At which pressure does NbAlRu2 (Heusler) have a lattice parameter a of 6.07 Å? A deviation of up to 0.01 Å is accepted. The search uses PET-OMAD-S calculations run in UPET. Calculations can be performed at 0, 3, 6, 9 and 12 GPa and at no other setting.

The first setting is 0 GPa. It yields 6.12 Å.

The last result was too high. It follows from physics that pressure usually shortens the lattice parameters. The search accordingly proceeds to 6 GPa. The run gives 6.07 Å.

This value is within the tolerance around the target of 6.07 Å. The search is complete after two runs.